Calculations with r2SCAN in VASP 6.6.1 are used to find out at which biaxial strain in the (001) plane the band gap of BaTi2O5 (C2/m) equals 2.192 eV, to within 0.020 eV. The calculations start from structures that were relaxed earlier with PBE. The set of settings for which runs can be carried out is fixed to -3, -1.5, 0, +1.5 and +3 %.

Starting at 0 %, the calculation returns 2.240 eV. The value so far is too high, but one run gives no direction. A second run at -3 % gives 2.299 eV.

A straight line through the last two runs reaches the target at about +2.4 %. The nearest available setting is +3 %, which gives 2.054 eV. The runs at 0 % and +3 % bracket the target. A run at +1.5 %, which lies between them, gives 2.154 eV. The search ends without a setting inside the tolerance. Between 0 % and +1.5 %, two adjacent settings, the result passes through 2.192 eV, yet neither run is close enough. The nearer one is +1.5 %, giving 2.154 eV, and a linear estimate puts the target at roughly +0.8 %.